### The minimum direct gap of crystals of three elements: a search for a target value

Which of 14 crystals of three elements has a minimum direct gap of 2.7 eV, within 0.1 eV? To find out, the minimum direct gap is calculated for one candidate at a time with PBE in Quantum ESPRESSO 7.5.

The mean atomic mass is already known for every candidate, and the table below lists it.

```
candidate              mean atomic mass (u)
TiCoSb (half-Heusler)                 76.19
ScBiO3 (P4mm)                         60.39
CsAuF2 (R-3m)                         91.97
MgZnF4 (P-42_1m)                      27.61
BiClO (P4/nmm)                        86.81
GaAl3N4 (R-3m)                        25.84
Ga3AlN4 (P3m1)                        36.52
SiCO4 (F222)                          17.35
Al2PCl (Pmn2_1)                       30.10
CaTiO3 (I4/mcm)                       27.19
MgCd2S3 (P3m1)                        57.55
Ti3Bi4O12 (C2/m)                      61.66
BiSbO4 (I4_1/a)                       65.79
Sc4InN5 (R-3m)                        36.47
```

In earlier results for crystals of three elements, a higher mean atomic mass has mostly been accompanied by a smaller minimum direct gap. We use this trend to decide which of the candidates to examine. The search begins with Al2PCl, which yields 1.7 eV. The result falls short of the target. We therefore choose SiCO4, with its lower mean atomic mass of 17.35 u, and the calculation gives 6.3 eV. Drawing a straight line through the two latest results, we expect the target near a mean atomic mass of 27.33 u. The closest remaining candidate is CaTiO3 (27.19 u), which yields 2.3 eV. From the last two points, a straight line reaches the target at a mean atomic mass of about 26.21 u. We therefore calculate GaAl3N4, whose mean atomic mass of 25.84 u is closest, and obtain 3.6 eV. The results gathered so far, read alongside the rule that steered the search, point to a mean atomic mass somewhere between 25.84 u and 27.19 u for the crystal we are looking for. None of the remaining candidates lies in that range, so the search stops here. Of all the crystals computed, CaTiO3 came nearest, at 2.3 eV.